Among 9 crystals that contain sulfur, we look for a band gap of 1.2 eV, with a tolerance of 0.1 eV. The band gap is calculated with HSE06 in PySCF 2.15.1, one crystal after another. The structures used here come from an earlier relaxation with rVV10. We already know the mean atomic mass of all candidates. It is listed here.

| candidate | structure | mean atomic mass (u) |
|---|---|---|
| Sn2SeS | Pmn2_1 | 87.1 |
| WMoS4 | P-6m2 | 68.0 |
| WMoTe3S | P3m1 | 115.8 |
| Ge2SeS | Pmn2_1 | 64.1 |
| MoS2 | R3m | 53.4 |
| Ge4TeSe2S | Pm | 76.0 |
| WMoTeS3 | P3m1 | 83.9 |
| WS2 | P6_3/mmc | 82.7 |
| WMoTe2S2 | P3m1 | 99.9 |

In earlier results for crystals that contain sulfur, a higher mean atomic mass usually came with a smaller band gap. The search makes use of this.

Our first choice is WMoTeS3, with a result of 0.9 eV. That falls short. A crystal with a lower mean atomic mass is next, namely Ge2SeS at 64.1 u, giving 1.6 eV. A straight line through the last two results puts the target at a mean atomic mass of about 75.4 u. Of the crystals left, Ge4TeSe2S comes nearest, at 76.0 u, and gives 1.1 eV. The search ends here, since this crystal is the one sought.